Aim: to find the share of Ti replaced by Zr at which the volume per atom of TiNiGe (half-Heusler) reaches 14.65 Å³, within 0.10 Å³. Method: PBE0 calculations in the unnamed code. The protocol allows calculations at 0, 25, 50, 75 and 100 % and at no intermediate or further settings.

Run 1, at 100 %, gives 16.61 Å³. The first run used an end setting of the range and its result was too high, so only settings on one side remain. The next is 50 %, which gives 15.66 Å³. The step went in the right direction but not far enough, so the next run is at 25 %, further on. It gives 15.16 Å³. The change was in the right sense but too small. A run further along, at 0 %, yields 14.64 Å³. With this result inside the tolerance, the search is concluded.